### Matching a target work function in ScAg (CsCl type) by varying the thickness of a film with (110) faces

The work function of ScAg (CsCl type) is to be brought to 3.598 eV, within 0.004 eV. The required thickness of a film with (110) faces is found by runs with PBEsol, done in VASP 6.6.1. Calculations can be carried out at 7.2, 9.6, 12 and 14.4 Å, and at no other settings.

The starting point is 12 Å. There, 3.661 eV is found. This result is too high. To find the direction, a second run is needed. At 14.4 Å, it gives 3.676 eV. The direction was wrong. A run on the other side, at 9.6 Å, gives 3.660 eV. The last step went the right way, but not far enough. So 7.2 Å is tried, further on. It gives 3.596 eV. With this, the tolerance is met after four runs. No further runs are made.

For reference, the runs are tabulated below in the sequence in which they were performed.

```
thickness (Å)	work function (eV)
12	3.661
14.4	3.676
9.6	3.660
7.2	3.596
```